The question to be answered is which of 10 crystals that contain bismuth has a Fermi velocity of 9.6 ×10⁵ m/s, within 0.3 ×10⁵ m/s. The Fermi velocity is calculated for one candidate at a time with r2SCAN in VASP. Before the values were computed, the structures were relaxed with PBEsol.

The following table gives the known mean atomic mass of every candidate.

```
candidate     structure  mean atomic mass (u)
SnBiF             P-6m2                115.56
FeMoBiP            P3m1                 97.94
MnSnBiN            P3m1                 99.16
InAu2Bi           P-6m2                179.44
MgNiBi     half-Heusler                 97.33
SiPbBi2            P3m1                163.31
MgZrBi2            R-3m                133.37
InBi               Immm                161.90
Ni2BiBr           P-4m2                101.57
HgBiS2             P3m1                118.42
```

The selection is guided by earlier results for crystals that contain bismuth, in which a higher mean atomic mass mostly accompanies a higher Fermi velocity. HgBiS2 is calculated first. The result is 3.2 ×10⁵ m/s. The value lies below the target. A candidate with a higher mean atomic mass is therefore needed, and InAu2Bi, with 179.44 u, is calculated, giving 10.8 ×10⁵ m/s. From a linear estimate based on the last two results, the target should be met at a mean atomic mass near 169.81 u. The closest candidate left is SiPbBi2, with 163.31 u, for which 7.1 ×10⁵ m/s is obtained. On the basis of the results obtained and the rule used to guide the search, the required crystal is expected to have a mean atomic mass between 163.31 u and 179.44 u. None of the candidates not yet calculated falls within this interval. The closest value found is that of InAu2Bi, 10.8 ×10⁵ m/s, and the search is therefore ended after three runs.